Using PBEsol in VASP, I calculate the elastic constant C11 of 8 crystals of space group P3m1 one at a time until one gives 92.62 GPa within 10.00 GPa. I list below the volume per atom of each candidate, as known from earlier calculations.

\begin{tabular}{lr}
\hline
candidate & volume per atom (Å³) \\
\hline
Cd3HgTe2S2 & 29.482 \\
ZnCdNF & 14.695 \\
TaNbC & 13.716 \\
ScAlO3 & 11.061 \\
Ti2Co2NiSi4 & 13.671 \\
Al2Ga2SbAs3 & 24.242 \\
CaMg2AsP & 22.033 \\
Hg3SeS2 & 26.654 \\
\hline
\end{tabular}

In earlier results for crystals of space group P3m1, the elastic constant C11 mostly falls as the volume per atom rises, so a larger volume per atom points to a lower elastic constant C11. I picked candidates on that basis.

TaNbC comes first, and its elastic constant C11 is 465.04 GPa. Since the value is above the target, I choose Hg3SeS2, whose volume per atom is larger at 26.654 Å³. Its result is 82.33 GPa. From a straight line through the last two points, the target should lie at a volume per atom of about 26.306 Å³. Among the remaining crystals, Al2Ga2SbAs3 at 24.242 Å³ is closest. It gives 115.47 GPa. I am ending the search without a match. From the results so far and the rule that guided the search, the crystal I want should have a volume per atom between 24.242 Å³ and 26.654 Å³, but none of the untried candidates falls in that range. The closest result was that of Hg3SeS2, at 82.33 GPa.